We have 9 sheets that contain silicon and want one whose minimum direct gap is 1.917 eV, give or take 0.050 eV. The minimum direct gap is calculated with rVV10 in the unnamed code, one candidate at a time. Here is the mean nearest-neighbour distance of every candidate, as found in earlier calculations.

```
candidate,form,mean nearest-neighbour distance (Å)
SiSbTe3,2 layers,2.634
SiBiTe3,3 layers,2.649
SiS2,"parallel, S over a deeper S",2.335
SiTe2,single layer,2.554
SiPbTeC,single layer,2.163
In2SiS3,2 layers,2.400
ScSiSe3,2 layers,2.402
Al2Si4O11,single layer,1.644
SiP,single layer,2.289
```

For sheets that contain silicon, past results suggest that a smaller minimum direct gap usually comes with a larger mean nearest-neighbour distance. We pick candidates with that in mind.

The search opens with SiBiTe3. Its minimum direct gap is 0.824 eV.

The result is below the target, so the next pick has a smaller mean nearest-neighbour distance. That is SiS2, with 2.335 Å, and it gives 1.893 eV.

That matches the target of 1.917 eV, so this crystal is our answer and the search is done.